**A minimum direct gap to order: choosing from crystals that contain scandium**

Using LDA in CP2K, I searched 11 crystals that contain scandium for a minimum direct gap of 2.0 eV, within 0.1 eV, one calculation at a time.

Here is the volume per atom of each candidate, as found in earlier calculations.

| candidate | volume per atom (Å³) |
|---|---|
| ScAl2InN4 (P-42m) | 12.196 |
| Sc2O3 (P4_2/mcm) | 12.482 |
| Sc2GeSb2Te7 (P3m1) | 28.888 |
| YScIn2N4 (P3m1) | 15.169 |
| MgScGaO4 (Imma) | 10.964 |
| Sc3GaN4 (P-43m) | 13.203 |
| Y2ScAlO6 (R-3) | 10.856 |
| ScIn2BN4 (P3m1) | 12.662 |
| YScAl2N4 (Cm) | 10.537 |
| ScInN2 (P4/mmm) | 11.691 |
| ScAlGaN3 (Imm2) | 9.489 |

In earlier results for crystals that contain scandium, a larger volume per atom is mostly paired with a smaller minimum direct gap. I used that pattern to decide which candidate to try.

The search opens with ScAl2InN4, whose minimum direct gap turns out to be 2.8 eV. The value is too high, so the next candidate has a larger volume per atom: YScIn2N4, at 15.169 Å³, giving 0.8 eV. A straight line through the last two results puts the target at a volume per atom of about 13.385 Å³. Of the remaining candidates, Sc3GaN4 comes nearest (13.203 Å³), and it gives 2.0 eV. This crystal fits the target of 2.0 eV, and I stopped there after three runs.